The biaxial strain in its plane at which MoS2 (single layer) reaches a given band gap

At which biaxial strain in its plane does the band gap of MoS2 (single layer) reach 1.32 eV, within 0.05 eV? Calculations with PBE in SIESTA 5.4.2 answer this. Calculations are available only at the following settings: 0, +1.5, +3 and +4.5 %.

The first run, at 0 %, gives 1.64 eV. A value that is too high at the very edge of the range leaves only one side to search. Of the settings on that side, +3 % comes next. It gives 0.98 eV. A straight line through the last two points meets the target at about +1.5 %. The nearest available setting, +1.5 %, yields 1.30 eV. This is close enough to the target, and no further run is needed.